Our goal is a crystal with a surface energy of 0.50 J/m², within 0.09 J/m², among 12 films with (010) faces. With PET-MAD-S 1.6 in UPET 0.3.1, we calculate one candidate at a time until we find one. Earlier calculations already give the mean nearest-neighbour distance for each candidate, as listed in the following table.

```
candidate        crystal structure    film  mean nearest-neighbour distance (Å)
NiPtSi2(010)                Pmc2_1  11.6 Å                                 2.31
AlGa3InAs5(010)               Imm2   4.1 Å                                 2.42
AlIn2Sb3(010)                 Imm2  13.6 Å                                 2.73
TaAlO4(010)                   Pbcn  16.9 Å                                 1.85
Al2SbP(010)                     Cm   6.2 Å                                 2.42
GaIn2SbAs2(010)               Imm2   6.4 Å                                 2.57
CuAg2Sn(010)                P2_1/m   4.6 Å                                 2.70
Hf2SiSn(010)                P2_1/m   7.8 Å                                 2.66
SrHfRu4Si4(010)               C2/m   8.3 Å                                 2.45
RuSb2(010)                    Pnnm  13.3 Å                                 2.61
TaNbCN(010)                     Cm   9.0 Å                                 2.15
HfTiN(010)                    Cmmm  11.2 Å                                 2.13
```

Since earlier results for films with (010) faces show that those with a larger mean nearest-neighbour distance mostly have a lower surface energy, we let the mean nearest-neighbour distance guide our choice. As a first candidate we take NiPtSi2(010), which gives 2.28 J/m². Too high. A crystal with a larger mean nearest-neighbour distance should bring us closer, so we try AlIn2Sb3(010) with 2.73 Å, which gives 0.45 J/m². This matches the target of 0.50 J/m², so the search stops after two runs.